This part of the data set looks for a crystal among 10 crystals that contain silver whose formation energy is -0.6039 eV/atom, to within 0.0600 eV/atom. Candidates are calculated one after the other with PBEsol in GPAW. Earlier calculations supply the volume per atom of the candidates, and the table below gathers these values.

```
candidate           volume per atom (Å³)
InCu2Ag (P4/mmm)                    15.0
Y3Zn2Ag (P-3m1)                     22.2
InCu2Ag (F-43m)                     15.2
MgZnAgGe (F-43m)                    17.3
NaAl2AgTe4 (I-4)                    31.7
CsRbAgSbI6 (P4mm)                   41.8
Cs2KAgF6 (Fm-3m)                    19.2
InAg3 (Cu3Au type)                  17.7
K2GaAgCl6 (Fm-3m)                   24.9
GaAg2BSe4 (I-4)                     21.5
```

For crystals that contain silver, earlier results show that the volume per atom and the formation energy mostly move in opposite directions, with a larger volume per atom usually meaning a lower formation energy. This pattern guided which candidates were tried.

The first candidate is InCu2Ag (P4/mmm), which gives 0.0099 eV/atom. Being above the target, this calls for a larger volume per atom. The next candidate is therefore Y3Zn2Ag, whose volume per atom of 22.2 Å³ leads to -0.3505 eV/atom. From a straight line through the previous two points, the target should correspond to a volume per atom of about 27.3 Å³. The candidate nearest to this is K2GaAgCl6, with 24.9 Å³, which gives -1.3694 eV/atom. The search therefore closed without finding a suitable crystal. Both the rule that guided it and the values obtained so far suggest a volume per atom between 22.2 Å³ and 24.9 Å³, yet none of the candidates still untried lies within those bounds. The value for Y3Zn2Ag, -0.3505 eV/atom, was the closest one reached.